At which strain along [0001] under uniaxial stress does the density of Sc5Al2N7 (R-3m) reach 4.27 g/cm³, within 0.01 g/cm³? I answer this with PET-MAD-S 1.6 calculations in UPET 0.3.1. I can only run the calculations at -2, -1, 0, +1 and +2 %, so the answer must be picked from these settings.

My first run, at 0 %, gives 4.30 g/cm³. The current result is too high. I use the fact that stretching a crystal usually lowers its density to choose the side, and run +1 %. The result is 4.27 g/cm³. Close enough: the search finishes here, after two runs in total.